The task is to find the biaxial strain in the (100) plane at which the maximum zone-centre phonon frequency without LO shift of Bi2SeO2 (I4/mmm) reaches 423.3 cm⁻¹, within 0.9 cm⁻¹. We answer this with r2SCAN calculations in the unnamed plane-wave code. The workflow can run calculations only at 0, +1, +2 and +3 %.

We start at 0 % and obtain 433.6 cm⁻¹. The first run used the setting at one end of the available range, and its result was too high. That leaves only the settings on one side, so the workflow moves on to +1 %, which gives 429.6 cm⁻¹. Fitting a straight line to the last two runs places the target at about +2.6 %. We take +3 %, the nearest available setting, which yields 420.8 cm⁻¹. A straight line through the last two runs reaches the target at about +2.4 %. The nearest setting available is +2 %, which gives 425.3 cm⁻¹. The workflow stops here and reports that no setting reaches the target. The target of 423.3 cm⁻¹ lies between the results of the adjacent settings +2 % and +3 %, and neither is within the tolerance. Of the two, +2 % is closer, giving 425.3 cm⁻¹. A linear estimate between them suggests about +2.4 %.